This entry searches 11 crystals of two elements for one with a Drude plasma energy of 4.49 eV, within 0.20 eV. Candidates are calculated one by one with PBEsol in FLEUR. The table below gives the Fermi velocity of every candidate. These values come from earlier calculations.

```
candidate         mean Fermi velocity (×10⁵ m/s)
AlIr (CsCl type)                           4.583
YZn (CsCl type)                            2.866
AlAg (WC type)                             9.929
ZnCu (CsCl type)                          13.462
AgPt (WC type)                             8.562
PtRh (P4/mmm)                              4.350
TiAl (CsCl type)                           2.749
InSe (rock salt)                           8.807
CuIr (WC type)                             3.036
ScCu (CsCl type)                           4.949
CuIr (P4/mmm)                              3.503
```

Earlier results for crystals of two elements show that a higher Fermi velocity mostly goes with a higher Drude plasma energy. This guides the choice.

The search starts with ScCu. The result is 5.25 eV.

Above the target. A lower Fermi velocity is needed, so CuIr (P4/mmm) comes next, with 3.503 ×10⁵ m/s. Its result is 7.52 eV.

CuIr (P4/mmm) goes against the rule of thumb. Its result is further from the target. The Fermi velocity alone does not decide. The search continues. Being too high, the last result points to a lower Fermi velocity. TiAl, with 2.749 ×10⁵ m/s, is calculated next and gives 4.33 eV.

That matches 4.49 eV. Search done after three runs.